**Protocol: finding a chosen maximum zone-centre phonon frequency without LO shift within a set of crystals of space group C2/c**

Out of 8 crystals of space group C2/c we seek one whose maximum zone-centre phonon frequency without LO shift is 687.1 cm⁻¹ to within 10.0 cm⁻¹, computing the maximum zone-centre phonon frequency without LO shift for one candidate at a time with PBEsol in the unnamed code. The following values of mean nearest-neighbour distance come from earlier calculations on the candidates.

```
candidate  mean nearest-neighbour distance (Å)
Sc2GaN3                                   2.17
LaBiO4                                    2.13
YNbO4                                     1.95
Sc2AlN3                                   2.12
Sc2InN3                                   2.22
BaTiS4                                    2.32
Sn3TeSe2                                  2.98
Ag2AsO3F                                  1.88
```

For crystals of space group C2/c, earlier results suggest that the mean nearest-neighbour distance and the maximum zone-centre phonon frequency without LO shift mostly move in opposite directions. Candidates with a larger mean nearest-neighbour distance are therefore expected to have a lower maximum zone-centre phonon frequency without LO shift. We start with BaTiS4. Its maximum zone-centre phonon frequency without LO shift comes out as 501.4 cm⁻¹. The value is too low. We move to a smaller mean nearest-neighbour distance and take YNbO4 (1.95 Å), which gives 798.6 cm⁻¹. A straight line through the last two results puts the target at a mean nearest-neighbour distance of about 2.09 Å. Of the remaining candidates, Sc2AlN3 comes nearest (2.12 Å), and it gives 680.7 cm⁻¹. That is within the tolerance, so this is the crystal the search was meant to find.